Calculations with PBE in VASP were used to find the biaxial strain in the (111) plane at which Al3In (Cu3Au type) attains an in-plane stress of 0.374 GPa, within 0.100 GPa. Results can be obtained at -1.5, -0.75, +0.75 and +1.5 %, and at no other settings.

The calculation at −1.5 %, the first of the series, gave −1.614 GPa. The result up to this point was too low. This, together with the fact that more stretching needs more tensile stress, led to +0.75 % being calculated next, and 0.434 GPa was obtained. This result is within the tolerance, so the search was concluded. Interpolation between the runs places exactly 0.374 GPa at about +0.684 %.